**Finding the strain along [100] under uniaxial stress that gives Si6Sn5C (Cm) a target transverse strain**

For Si6Sn5C (Cm), we look for the strain along [100] under uniaxial stress giving a transverse strain of -0.8 %, accepting results within 0.1 %. The calculations use PBE in GPAW. Calculations can be carried out only at -2.4, -1.2, +1.2 and +2.4 %, so any answer is restricted to these settings.

At +1.2 %, the initial run yields -0.3 %. At this point the result is too high. It is known that a crystal that is stretched in one direction usually shrinks across it, so the search moves to +2.4 %, obtaining -0.8 %. As this falls within the tolerance, the search is complete after two runs.